Finding the number of layers that gives SiS2 (P4_2/nmc) a target electron affinity

I look for the number of layers at which the electron affinity of SiS2 (P4_2/nmc) comes to 3.910 eV, within 0.009 eV, using PBE+D3(BJ) in VASP 6.6.1. I could only run the calculations at 1, 2, 3 and 4 layers.

I start at 4 layers, which gives 3.981 eV. At the extreme setting used first, the computed value is too high. The remaining settings lie on a single side, and 3 layers is taken next. It gives 3.955 eV. The last step helped but not enough, so I go on to 1 layer, which gives 3.804 eV. Since the target falls between the runs at 1 layer and 3 layers, I run next at 2 layers in between and get 3.906 eV. This result is within the tolerance, which ends the search after four runs.